Finding a crystal with a wanted work function among films that contain carbon

In this example, the question is which of 13 films that contain carbon has a work function of 3.96 eV, within 0.08 eV. We calculate the work function for one candidate at a time, using r2SCAN in VASP 6.6.1. The table below collects the mean nearest-neighbour distance for all candidates, known from earlier calculations.

| candidate | crystal structure | film | mean nearest-neighbour distance (Å) |
|---|---|---|---|
| Si3C(110) | Imm2 | 16.1 Å | 1.8951 |
| Mo6C5(110) | C2/m | 4.4 Å | 2.0182 |
| Zr2NbCN2(010) | Imm2 | 9.0 Å | 2.1790 |
| Zr2CN(11-20) | R-3m | 8.2 Å | 2.2126 |
| Ti2Mo2CN(010) | Imm2 | 8.4 Å | 2.0347 |
| Hf3Ti2C5(010) | Immm | 9.0 Å | 2.2031 |
| Si2GeSnC2(11-20) | P3m1 | 5.2 Å | 1.9506 |
| Hf4NbC3N2(010) | Imm2 | 6.8 Å | 2.2008 |
| Ta2W2CN3(100) | Imm2 | 5.8 Å | 2.0963 |
| HfTiNbC3(110) | I4mm | 6.7 Å | 2.1648 |
| Si4C(11-20) | R3m | 7.0 Å | 2.0854 |
| HfNb2MoC4(010) | C2/m | 7.9 Å | 2.1151 |
| SiC(100) | C2/m | 5.0 Å | 1.6876 |

For films that contain carbon, earlier results show a common pattern: when the mean nearest-neighbour distance is larger, the work function is mostly smaller. Let's use that to pick candidates.

The first candidate is Ti2Mo2CN(010), and its work function comes out as 3.80 eV. That falls short, so the next candidate is Mo6C5(110), with a smaller mean nearest-neighbour distance of 2.0182 Å. Its result is 3.93 eV. This is the crystal we were looking for, so the search is finished.